Adjustment of the minimum direct gap of W3MoS8 (P-6m2) through the biaxial strain in the (0001) plane

The question addressed here is which biaxial strain in the (0001) plane yields a minimum direct gap of 1.646 eV for W3MoS8 (P-6m2), within 0.020 eV. It is answered by PBE+D3(BJ) calculations in VASP 6.6.1. Runs are possible at -1.2, 0, +1.2 and +2.4 % only, and no other settings were considered.

The search is started at +2.4 %, which yields 1.241 eV. With the first run placed at the extreme setting and its value too low, all remaining candidates lay on one side. Of these, +1.2 % was calculated next and yielded 1.362 eV.

The straight line through the two latest values crosses the target at roughly -1.6 %. Accordingly, -1.2 % is chosen as the nearest available setting, and 1.641 eV is obtained. This is within the tolerance of the target, 1.646 eV, and the search was ended after three runs.